# Finding a crystal with a wanted density among crystals that contain germanium

We searched 9 crystals that contain germanium for a density of 3.86 g/cm³ within 0.07 g/cm³, calculating one candidate at a time with rev-vdW-DF2 in VASP.

Known values of the mean atomic mass for the candidates:

| candidate | mean atomic mass (u) |
|---|---|
| Ga2GeS4 (R-3m) | 49 |
| GeF2 (P2_12_12_1) | 37 |
| Ge2As2Te4S (R3m) | 93 |
| Ge4TeSe2S (Pm) | 76 |
| GeSn6C7 (R3m) | 62 |
| GeAs2Te2S2 (R3m) | 77 |
| ZnGeSn2O4 (P4mm) | 55 |
| SiGe5Sn4 (Imm2) | 87 |
| AlGe2SbTe5 (P3m1) | 104 |

Earlier results show that, for crystals that contain germanium, the density is mostly higher when the mean atomic mass is higher. This guides which candidate comes next.

The first candidate is ZnGeSn2O4, with a density of 5.42 g/cm³.

Too high. Next is GeF2, with the lower mean atomic mass of 37 u, giving 3.89 g/cm³.

That is within tolerance. This crystal is the one looked for, and the search ends.